**Which of the crystals of three elements has the wanted band gap**

Calculations in PySCF 2.15.1 with PBE0 give the band gap of one candidate at a time. The search covers 11 crystals of three elements. The target is 2.4 eV, within 0.1 eV. All structures come from an earlier relaxation with PBE. The mean atomic mass of each candidate is already known:

```
candidate              mean atomic mass (u)
PbIBr (P4/nmm)                       138.00
AlInBi2 (P-4m2)                      139.94
SiGe3C4 (P-43m)                       36.75
HfPtSi (half-Heusler)                133.89
Si2TeS3 (C2)                          46.66
Al3SbAs2 (P3m1)                       58.76
TiPtSi (half-Heusler)                 90.34
ScBN2 (P3m1)                          20.95
BaLiP (P-6m2)                         58.41
NbInS4 (Cmmm)                         55.99
BaTiO3 (P4mm)                         46.64
```

Earlier results for crystals of three elements show a trend. Those with a higher mean atomic mass mostly have a smaller band gap. This guides the choice. Candidate one is BaTiO3. Its calculated band gap is 4.0 eV. Too high. We move to a higher mean atomic mass and pick TiPtSi (90.34 u). The result is 2.4 eV. That is close enough to 2.4 eV. The search ends after two runs.